## Reaching a target band gap in LaScAl2O6 (P4/mmm) by adjusting the pressure

For LaScAl2O6 (P4/mmm), the aim is a band gap of 2.320 eV, within 0.007 eV. The pressure is varied, and each setting is calculated with MS2 in VASP 6.6.1. The geometries used here come from an earlier relaxation with PBE. Runs can be carried out at 0, 5, 10 and 20 GPa, and at no other setting.

Starting at 0 GPa, the calculation returns 2.276 eV. The opening run, at an outermost setting, returned a value below the target. All remaining candidates lie on one side of it. The search continues with 10 GPa, which gives 2.357 eV.

Fitting a straight line through the last two runs suggests about 5.4 GPa. At 5 GPa, the nearest available setting, the value is 2.319 eV. This meets the target of 2.320 eV within the tolerance. Three runs were needed in total.

Table 1 gathers the runs described in this section. Each row corresponds to one run, in the order performed.

| pressure (GPa) | band gap (eV) |
|---|---|
| 0 | 2.276 |
| 10 | 2.357 |
| 5 | 2.319 |